# Biaxial strain in the (001) plane as a control on the mean nearest-neighbour distance of AlPtW6 (Pm-3)

The task was to find the biaxial strain in the (001) plane that brought the mean nearest-neighbour distance of AlPtW6 (Pm-3) to 2.534 Å, within 0.001 Å. Calculations were done with PET-OMAD-S in UPET 0.3.1. The available runs covered 0, +0.5, +1 and +1.5 % and no other settings.

Starting at 0 %, we obtained 2.528 Å.

So far the value had been too low. As stretching a crystal usually moves its atoms apart, the search continued at +0.5 %, where the result was 2.531 Å.

A straight line through the last two runs reached the target at about +1.00 %. The nearest available setting was +1 %, which gave 2.534 Å.

That result lay close enough to the target of 2.534 Å, so no further runs were made.